The aim is to find, among 13 crystals of space group Fm-3m, one with a volume per atom of 42.66 Å³, to within 0.90 Å³. Candidates are calculated one after another with MACE-MPA-0, using MACE. We already have the mean atomic mass for all candidates, as listed here.

```
candidate   mean atomic mass (u)
La2MnGa6                    83.5
Sr2VInO6                    43.7
K3InF6                      34.6
Ba3Sb                      133.4
Ba2FeMoO6                   52.2
Ca6AuSiN2                   49.4
La2ScFeSe6                  85.2
Li6CuCl8                    25.9
LaH3                        35.5
Cs2InAuBr6                 105.7
Cu3Sb                       78.1
Sr2ZrFeO6                   41.8
Ba2InOsO6                   67.6
```

The choice is guided by a trend seen earlier for crystals of space group Fm-3m. Those with a higher mean atomic mass mostly show a larger volume per atom.

We start with Sr2VInO6. Its volume per atom comes out as 13.09 Å³.

Below the target. Next is Cs2InAuBr6, with a mean atomic mass of 105.7 u, which is higher. The calculation gives 35.29 Å³.

A straight line through the last two results puts the target at a mean atomic mass of about 126.3 u. Of the crystals left, Ba3Sb comes nearest, at 133.4 u, and gives 42.90 Å³.

Since this lies within the tolerance, the search ends with this crystal.